This section describes how I searched for the biaxial strain in the (001) plane at which the density of MgNi3C (Pm-3m) equals 6.71 g/cm³ within 0.02 g/cm³, with calculations at the PET-OMat-S level in UPET. Only -3.6, -2.4, -1.2 and 0 % can be used as settings.

The first run, at 0 %, gives 6.38 g/cm³.
I found the value to be too low. As stretching a crystal usually lowers its density, the next setting to try was -2.4 %, and it gave 6.59 g/cm³.
Drawing a straight line through the two most recent results puts the target at roughly -3.8 %. The nearest setting I can use is -3.6 %. It gives 6.70 g/cm³.
This falls within the tolerance, which ends the search after three runs.